Among 14 crystals of three elements, a crystal is sought whose effective hole mass is 0.781 mₑ, to within 0.090 mₑ. For this purpose the effective hole mass is calculated candidate by candidate with GLLB-SC using GPAW 26.7.0. The crystal structures had been relaxed beforehand with r2SCAN.

Earlier calculations provide the minimum direct gap for every candidate. These values are collected in the following table.

```
candidate         minimum direct gap (eV)
ZrSnSe4 (I-4)                        2.17
GaAlSb2 (R3m)                        0.65
CdPbSe2 (P6_3mc)                     2.31
Si3Ge5Sn2 (Imm2)                     0.64
Mg3ZnSe4 (P-43m)                     3.96
TaCuN2 (R-3m)                        2.16
NaTaO3 (Pnma)                        4.65
SiGe3O8 (P2)                         4.80
BaPH (R3m)                           2.46
Al2GaN3 (I4/mmm)                     5.02
ZnCd5S6 (Cm)                         2.40
AgGaS2 (I-42d)                       2.30
CsCu2Cl3 (Cmcm)                      4.63
In2Sn2O7 (Fd-3m)                     2.12
```

The choice is guided by a trend seen in earlier results for crystals of three elements: among them, a larger minimum direct gap mostly goes with a larger effective hole mass. The first candidate is GaAlSb2, for which an effective hole mass of 0.107 mₑ is obtained. This result is too low, so a crystal with a larger minimum direct gap is taken next: In2Sn2O7, with a minimum direct gap of 2.12 eV. It gives 0.834 mₑ. Since this value lies within the tolerance, the crystal is identified as the one that was sought, two runs having been made in all.